Using VASP 6.6.1 with PBEsol, the search determines the biaxial strain in the (11-20) plane at which the strain normal to the plane of AuSn (NiAs type) equals 1.9 %, within a tolerance of 0.2 %. The available settings are -1.6, -0.8, +0.8 and +1.6 %, and runs at any other setting are not possible.

A first calculation at +0.8 % yields -1.0 %. It is known that a crystal that is stretched in a plane usually gets thinner across it. With the value so far too low, the workflow continues on the side this indicates and calculates -1.6 %, which yields 1.9 %. With this, the target of 1.9 % is met within the tolerance, and no further runs are needed.